This section determines the biaxial strain in the (001) plane for which GaP (zinc blende) has a strain normal to the plane of 1.066 %, with a tolerance of 0.100 %. The calculations were done with VASP at the PBEsol level. Only the settings -1.5, -0.75, +0.75 and +1.5 % can be run.

At -0.75 %, the calculated value is 0.665 %.

A crystal that is stretched in a plane usually gets thinner across it, and the value so far is too low. The next run accordingly uses -1.5 % and yields 1.328 %. The target of 1.066 % falls between the results for -1.5 % and -0.75 %, which are neighbouring settings, but neither result is within the tolerance. No available setting meets the target. The nearest result is 1.328 %, from -1.5 %. A straight line between the two results gives 1.066 % at about -1.20 %.